# Screening films with (11-20) faces that contain arsenic for a given ionisation energy

This search runs through 10 films with (11-20) faces that contain arsenic one at a time, calculating the ionisation energy with LDA in SIESTA 5.4.2, until one gives 4.8 eV within 0.1 eV. The structures used here come from a prior relaxation with PBE. The table lists the band gap of every candidate, taken from earlier calculations.

| candidate | crystal structure | film | band gap (eV) |
|---|---|---|---|
| Li2Zn2AsP(11-20) | R3m | 8.3 Å | 1.20 |
| Ga5SbAs2P2(11-20) | R3m | 6.1 Å | 0.34 |
| Al3SbAs2(11-20) | P3m1 | 8.3 Å | 0.93 |
| In5AsP4(11-20) | R3m | 8.5 Å | 1.12 |
| AlGa2In2As5(11-20) | R3m | 4.2 Å | 1.65 |
| Ga2In3AsP4(11-20) | R3m | 6.2 Å | 0.58 |
| K4BeAsP(11-20) | R3m | 11.3 Å | 0.55 |
| AlGaAsN(11-20) | R3m | 3.5 Å | 2.13 |
| GaInSbAs(11-20) | R3m | 8.8 Å | 0.72 |
| Ga3SbAsP(11-20) | P3m1 | 4.1 Å | 1.46 |

For films with (11-20) faces that contain arsenic, earlier results link a larger band gap to a higher ionisation energy in most cases. Candidates are chosen with this in mind.

1. The first candidate is Al3SbAs2(11-20). Its ionisation energy comes out as 5.2 eV.
2. This is too high, so the next candidate has a smaller band gap: GaInSbAs(11-20), with 0.72 eV. It gives 4.8 eV.

The search ends with this crystal.